## Selecting from crystals that contain carbon by their minimum direct gaps

Which of 11 crystals that contain carbon has a minimum direct gap of 1.8 eV, within 0.2 eV? To find out, the minimum direct gap is calculated with HSE06@PBE in GPAW 26.7.0 for one candidate at a time. Before these calculations, all structures were relaxed with PBE. Already available for all candidates is the mean atomic mass, listed in the following table.

| candidate | mean atomic mass (u) |
|---|---|
| SnC (wurtzite) | 65.36 |
| BaCNClO (P2_1/m) | 42.96 |
| Al2CO (P-6m2) | 20.49 |
| Si3CO8 (C2/m) | 18.69 |
| SiSnCO6 (P2) | 28.31 |
| SnC2O6 (C222) | 26.53 |
| Si5SnC6 (P31m) | 27.60 |
| Ag2CO3 (P2_1/m) | 45.96 |
| Si5GeSnC5 (R3) | 32.65 |
| Li2CO3 (C2/m) | 12.31 |
| BaCO3 (R3m) | 39.47 |

Within crystals that contain carbon, earlier results show the minimum direct gap mostly falling as the mean atomic mass rises, so that a higher mean atomic mass points to a smaller minimum direct gap. This guides the selection.

We begin with BaCO3, which gives 6.3 eV.

This is too high, so a crystal with a higher mean atomic mass comes next: SnC, with 65.36 u. It gives 1.5 eV.

The result lies below the target. The next candidate therefore has a lower mean atomic mass, namely Ag2CO3 at 45.96 u, and gives 2.6 eV.

No further candidate remains whose mean atomic mass lies between 45.96 u and 65.36 u, the range in which the results so far and the rule of the search locate a crystal with 1.8 eV. The best approach to it was made by SnC, at 1.5 eV, and the search is concluded.